Which of the crystals of space group P4/nmm has the wanted band gap

Question: which of these 9 crystals of space group P4/nmm reaches a band gap of 3.3 eV, within 0.2 eV? I answer it by calculating candidates one by one with G0W0@PBE in ABINIT 10.8.3. I took the crystal structures from earlier relaxations with PBE+D3(BJ). The mean atomic mass of each candidate is already known and listed below.

```
candidate  mean atomic mass (u)
NaHO                      13.33
AgI                      117.39
LaIO                      93.94
BiIO                     117.29
BiClO                     86.81
LiHO                       7.98
YIO                       77.27
CaHBr                     40.33
BiBrO                    101.63
```

Earlier results for crystals of space group P4/nmm show that those with a higher mean atomic mass mostly have a smaller band gap. I use this to choose the next candidate. For NaHO, my first candidate, I obtain 6.3 eV. The value is too high, so the next candidate is YIO, with a higher mean atomic mass of 77.27 u. It yields 5.0 eV. Too high. I move to a higher mean atomic mass and choose BiIO (117.29 u), which gives 2.5 eV. The straight line through the last two results crosses the target at a mean atomic mass of about 104.48 u. I therefore calculate BiBrO (101.63 u), which gives 3.2 eV. That matches the target of 3.3 eV within the tolerance, so I stop here.